## A search of chlorine-doped crystals for a target substitution energy

We wish to identify which of 11 chlorine-doped crystals comes within 0.200 eV of a substitution energy of 4.165 eV. Each candidate is calculated separately in SevenNet with SevenNet-l3i5.

The following table gives the distance to the site's neighbours for every candidate. These values were obtained in earlier calculations.

```json
[
  {"candidate": "LaTe", "crystal structure": "rock salt", "defect": "Cl-doped, cell of 32 atoms", "mean distance to neighbours (Å)": 3.0919},
  {"candidate": "SnSiO4", "crystal structure": "Cmmm", "defect": "Cl-doped, cell of 24 atoms", "mean distance to neighbours (Å)": 2.1717},
  {"candidate": "ZrHfN2", "crystal structure": "P4/nmm", "defect": "Cl-doped, cell of 32 atoms", "mean distance to neighbours (Å)": 2.4886},
  {"candidate": "La2O3", "crystal structure": "P-3m1", "defect": "Cl-doped, cell of 30 atoms", "mean distance to neighbours (Å)": 2.7559},
  {"candidate": "MgSn2PbO6", "crystal structure": "R3", "defect": "Cl-doped, cell of 30 atoms", "mean distance to neighbours (Å)": 2.6723},
  {"candidate": "TiN", "crystal structure": "I4/mmm", "defect": "Cl-doped, −1% biaxial strain in the (001) plane, cell of 32 atoms", "mean distance to neighbours (Å)": 2.2840},
  {"candidate": "Zr2CN", "crystal structure": "P4/mmm", "defect": "Cl-doped, cell of 32 atoms", "mean distance to neighbours (Å)": 2.5292},
  {"candidate": "Mg4Se3S", "crystal structure": "R3m", "defect": "Cl-doped, cell of 32 atoms", "mean distance to neighbours (Å)": 2.6619},
  {"candidate": "Pb2TeS", "crystal structure": "R-3m", "defect": "Cl-doped, cell of 28 atoms", "mean distance to neighbours (Å)": 3.2071},
  {"candidate": "Na2Zn2O3", "crystal structure": "P4_32_12", "defect": "Cl-doped, cell of 28 atoms", "mean distance to neighbours (Å)": 2.4046},
  {"candidate": "AlAgO2", "crystal structure": "P6_3/mmc", "defect": "Cl-doped, cell of 32 atoms", "mean distance to neighbours (Å)": 2.3393}
]
```

It helps to know a trend seen in earlier results for chlorine-doped crystals: a larger distance to the site's neighbours usually comes with a lower substitution energy. We rely on this trend when picking candidates.

We begin with Cl-doped Mg4Se3S. Its substitution energy comes out as -0.351 eV. We are below the target, so we look for a smaller distance to the site's neighbours. The choice falls on Cl-doped SnSiO4, with 2.1717 Å, which gives 4.973 eV. Assuming a straight line through the two most recent points, the target should correspond to a distance to the site's neighbours of about 2.2461 Å. We therefore calculate Cl-doped TiN, whose distance to the site's neighbours of 2.2840 Å is closest, and obtain 4.279 eV. Since the value lies within the tolerance, this is the crystal we set out to find. In total the search required three runs.